This section determines the pressure that gives ZrTaWN3 (P3m1) a volume per atom of 10.93 Å³, within 0.03 Å³, from r2SCAN calculations in VASP 6.6.1. The available settings are limited to 0, 5, 10 and 20 GPa.

Our starting point is 5 GPa, with a result of 10.76 Å³.

So far the result is too low. From physics, pressure lowers the volume per atom. This points to 0 GPa, and the run gives 10.92 Å³.

The search ends at 0 GPa, which gives 10.92 Å³ and thus meets the target.